We look for a crystal with a band gap of 0.70 eV, within 0.05 eV. There are 12 crystals that contain arsenic to choose from. Each candidate is calculated on its own, with mBJ in VASP. The structures used here come from an earlier relaxation with r2SCAN, which is another method. For every candidate, the mean atomic mass is known in advance. Here it is.

| candidate | structure | mean atomic mass (u) |
|---|---|---|
| Ga2SbAs | P-4m2 | 84 |
| Al12SbAs2P9 | Cm | 36 |
| Ca4As2O | I4/mmm | 47 |
| Al4Ga2As3P3 | Pm | 47 |
| Ga3In4Sb4As3 | Cm | 99 |
| AlGa5As6 | Cm | 69 |
| AlAs | Pa-3 | 51 |
| Al2GaSb2As | Imm2 | 74 |
| In2AsP | Pm | 84 |
| GaAlAs2 | P1 | 62 |
| CsZnAs3O6 | R3 | 47 |
| InAsO4 | Cmmm | 42 |

Which candidate comes next? For crystals that contain arsenic, earlier results help. A higher mean atomic mass there mostly means a smaller band gap.

1. We start with CsZnAs3O6. Its band gap comes out as 4.40 eV.
2. The result is too high, so we go to a higher mean atomic mass. The next candidate is Ga3In4Sb4As3 (mean atomic mass 99 u). We get 0.42 eV.
3. This falls short. We try Ga2SbAs, with a lower mean atomic mass of 84 u. It gives 0.72 eV.

So this crystal is the one we wanted. We stop.